For BN (single layer), the question is which biaxial strain in its plane yields a band gap of 4.08 eV, within 0.01 eV. The answer is sought through GFN1-xTB calculations performed with tblite. The admissible settings are limited to 0, +0.8, +1.6 and +2.4 %.

At 0 %, the initial calculation yields 4.21 eV. An extreme setting was used for the first run, and the resulting value exceeded the target. The remaining settings all lie on one side of it. Of these, +1.6 % came next and gave 4.08 eV. With this result inside the tolerance, the search stops.